At which biaxial strain in the (001) plane does the mean nearest-neighbour distance of SiGe5Sn2 (I-42m) reach 2.5238 Å, within 0.0010 Å? This is answered by calculations with GFN1-xTB in tblite 0.8.0. For this question, the available settings are -2, -1, 0, +1 and +2 % only.

A first calculation at 0 % gives 2.5095 Å. Result so far: too low. Physical basis for the next step: stretching a crystal usually moves its atoms apart. Next setting: +1 %, giving 2.5167 Å. A straight line through the last two runs reaches the target at about +2.0 %. The nearest available setting is +2 %, which gives 2.5241 Å. Since this value is within the tolerance, no further run is needed. In total, the search took three runs.